Control of formation energy in Hf3CN2 (P2_1/m) by share of Hf replaced by Zr

At which share of Hf replaced by Zr does the formation energy of Hf3CN2 (P2_1/m) come to -1.6944 eV/atom, within 0.0030 eV/atom? Calculations with PBEsol, performed in VASP, are used to answer this. Only the following settings can be evaluated: 0, 33.3, 50, 83.3 and 100 %.

The first run, at 50 %, gives -1.6826 eV/atom.

The result lies above the target. To establish the direction, a second run is carried out at 33.3 %, which yields -1.6954 eV/atom.

This is within the tolerance of the target, and the search ends.